One of 13 crystals that contain vanadium is to be found whose volume per atom is 14.73 Å³, to within 0.30 Å³. PBE+U calculations in VASP 6.6.1 treat one candidate at a time.

For all candidates, the mean atomic mass is already available:

```
candidate    structure  mean atomic mass (u)
K3VO3F2           Fmm2                 28.25
VFeO4             Cmcm                 28.46
VCd2BiO6        Cmc2_1                 58.07
VAgAu2O4          C2/c                 77.09
LaVNi2O7          Pmmn                 38.11
Sr4V2Fe7O17         C2                 37.18
Sr2VCrO5          Ima2                 39.80
Li4V3GaO8         C2/m                 23.64
KVZnF6            Imma                 29.93
Li2V2CdO7       I4/mmm                 28.35
V2MnP4O14          P-1                 24.03
Sr2VMnO5          Ima2                 40.12
V2FeO5            Cmcm                 29.72
```

Since earlier results for crystals that contain vanadium mostly pair a higher mean atomic mass with a larger volume per atom, the search is guided by the mean atomic mass.

The first candidate is VFeO4. Its volume per atom comes out as 12.50 Å³.

Too low, so next a crystal with a higher mean atomic mass: Sr2VMnO5, at 40.12 u. It gives 14.74 Å³.

This matches the target of 14.73 Å³, so this crystal is the one sought. The search ends after two runs.